A search of single layers for a given ionisation energy

We look for an ionisation energy of 5.67 eV, within 0.05 eV, among 11 single layers. Each candidate gets its own PBEsol+D3(BJ) calculation in GPAW. These calculations start from structures already relaxed with PBEsol. We start from earlier calculations of the band gap. The table gives it for every candidate.

| candidate | band gap (eV) |
|---|---|
| BiSb3TeSe5 | 0.583 |
| BiSb3Te6 | 0.786 |
| SiP | 1.643 |
| Na2SnH6S6 | 2.696 |
| GaTe | 1.536 |
| AgBiCl4 | 1.449 |
| NaBiCl4 | 2.776 |
| GeP | 1.546 |
| AgI | 2.256 |
| AgBr | 1.956 |
| Sb4Se5S | 0.971 |

Earlier results for single layers show that a larger band gap mostly goes with a higher ionisation energy. This guides the choice among these candidates.

For the first candidate, GaTe, the ionisation energy is 5.08 eV. Since the result is too low, the next choice is AgI, with a larger band gap of 2.256 eV. The calculation gives 5.48 eV. The last two results, joined by a straight line, suggest a band gap of about 2.598 eV. Next is Na2SnH6S6, whose band gap of 2.696 eV comes nearest. It gives 5.65 eV. Its result lies within the tolerance of the target value, 5.67 eV. This crystal is the one sought.